Searching crystals of three elements for a chosen minimum direct gap

We have 8 crystals of three elements and want one whose minimum direct gap is 2.496 eV, give or take 0.080 eV. The minimum direct gap is calculated with VASP 6.6.1 at the G0W0@HSE06 level, one crystal at a time. These calculations start from crystal structures that had been relaxed with another method, namely r2SCAN.

The following table gives the mean atomic mass of each candidate. These values are already known.

```
candidate           mean atomic mass (u)
ScGa3C3 (P6_3/mmc)                 41.45
ScIn3C3 (P6_3/mmc)                 60.78
LiAlSe2 (I-42d)                    47.97
Pb3Te2Se (I4/mmm)                 159.30
TiSnS4 (I-4)                       49.14
Ga3InP4 (P-43m)                    55.99
Al3SbAs2 (I-4m2)                   58.76
ZrPbN2 (R-3m)                      81.61
```

A helpful pattern from earlier results on crystals of three elements is that a higher mean atomic mass usually comes with a smaller minimum direct gap. We follow it when choosing. The search starts with ZrPbN2, for which we obtain 1.704 eV. We are below the target, so we go to Ga3InP4, whose mean atomic mass is lower at 55.99 u. This gives 2.289 eV. A linear estimate from the last two results suggests a mean atomic mass of about 46.92 u. Among those left, LiAlSe2 is nearest at 47.97 u. Its result is 4.763 eV. That is too high, so we pick a crystal with a higher mean atomic mass: TiSnS4, whose mean atomic mass is 49.14 u. It gives 2.967 eV. It is worth pausing to see why we stop here. The guiding rule, together with what we have calculated, tells us that mean atomic mass ought to lie between 49.14 u and 55.99 u. When we check the remaining candidates, none of them does. The best result we obtained was for Ga3InP4, at 2.289 eV, after four runs in all.